The task: find the pressure at which HfWO5 (I4mm) has a lattice parameter c of 9.381 Å, give or take 0.040 Å. Each trial is a PBE calculation run in VASP. For this exercise, a calculation can be done at 0, 2.5, 5 and 10 GPa, but not in between or beyond these values.

We start at 0 GPa. The result is 9.676 Å. So far the result is too high. Here it helps that pressure usually shortens the lattice parameters. Following that, we move to 2.5 GPa, which gives 9.539 Å.

A linear estimate from the last two runs puts the target at roughly 5.4 GPa. The nearest setting we can use is 5 GPa, which gives 9.389 Å. That is close enough to the target of 9.381 Å, and we can stop.